Target: a band gap of 0.43 eV, within 0.04 eV, among 10 crystals that contain tin. Candidates are computed in turn with rVV10 in VASP 6.6.1. Earlier calculations give the formation energy of each candidate:

| candidate | formation energy (eV/atom) |
|---|---|
| SnPbO2 (Cmc2_1) | -1.314 |
| ZrSn3S8 (P-3m1) | -0.787 |
| MoSnSe3S (P3m1) | -0.271 |
| SiGe2Sn (P-4m2) | 0.078 |
| CdSnO2 (P4/nmm) | -1.166 |
| GeSnTe2 (P4/mmm) | -0.189 |
| PdSn (NiAs type) | -0.471 |
| Pt2WSnS8 (Cm) | -0.445 |
| ZnSnS2 (P-6m2) | -0.542 |
| GeSnTeSe (Pm) | -0.251 |

Since a higher formation energy has mostly meant a smaller band gap for crystals that contain tin in earlier results, the next candidate is picked by its formation energy.

1. The first candidate, SiGe2Sn, gives 0.00 eV.
2. Since the result falls short of the target, the next candidate is chosen with a lower formation energy. This is MoSnSe3S, with a formation energy of -0.271 eV/atom, and its calculation yields 0.00 eV.
3. The result is too low. Next comes ZnSnS2, whose formation energy is lower (-0.542 eV/atom). It gives 0.45 eV.

This is the crystal that was wanted, and the search ends.